# Search over pressure for a chosen density of MnHgPb2O4 (P4/mmm)

For MnHgPb2O4 (P4/mmm) we search for the pressure that gives a density of 9.0 g/cm³ within 0.1 g/cm³. Each run is a PET-OMat-S calculation in UPET. Calculations can be done at 0, 2.5, 5 and 7.5 GPa, and at no other setting.

The first run, at 0 GPa, gives 8.2 g/cm³. Our last value was too low, and since pressure raises the density, we know where to look next. The run at 5 GPa gives 9.4 g/cm³. The linear estimate from the two latest results is about 3.3 GPa. At 2.5 GPa, the nearest available setting, the result is 9.0 g/cm³. That meets the target of 9.0 g/cm³ within the tolerance, so no further runs are needed.